Target: minimum direct gap of Sr3HfTi2O9 (P4/mmm) equal to 2.542 eV, tolerance 0.006 eV. Variable: strain along [001] under uniaxial stress. Method: r2SCAN. Program: VASP. Runs are available only at the following settings: -2.4, -1.2, 0, +1.2 and +2.4 %.

First run: setting 0 %, result 2.573 eV.

This is above the target. One run does not show in which direction to move, so a second run is made at +2.4 %. It gives 2.514 eV.

From a linear estimate the target lies at about +1.3 %. At +1.2 %, the nearest available setting, the value is 2.545 eV.

The tolerance is met. No further runs are made.

The table records each run in the sequence in which it was performed.

| strain (%) | minimum direct gap (eV) |
|---|---|
| 0 | 2.573 |
| 2.4 | 2.514 |
| 1.2 | 2.545 |